Among 10 crystals that contain lithium, we seek one whose bulk modulus is 31 GPa within 3 GPa, calculating candidates one by one with r2SCAN+D3(BJ) in the unnamed code. The following table collects the formation energy of each candidate from earlier calculations.

| candidate | structure | formation energy (eV/atom) |
|---|---|---|
| Sr3LiTaO6 | R-3c | -3.1326 |
| LiAsI4 | C2/m | -0.8237 |
| Na7LiSe4 | P-43m | -1.2870 |
| Na3Li5Se4 | P-43m | -1.3383 |
| Sr3LiNbO6 | R-3c | -3.0627 |
| LiCuS | half-Heusler | -0.8986 |
| LiMgBi | half-Heusler | -0.3388 |
| Sr3LiSbO6 | R-3c | -2.6833 |
| LiWO3 | R-3c | -2.2954 |
| LiAsBr4 | C2/m | -1.0514 |

Within crystals that contain lithium, those with a higher formation energy have mostly shown a lower bulk modulus in earlier results, and the selection follows this rule.

The search opens with Sr3LiNbO6, at 104 GPa. This is too high, so a crystal with a higher formation energy is next: Na3Li5Se4, with -1.3383 eV/atom. It gives 33 GPa. The search therefore ends here, with this crystal as the one sought.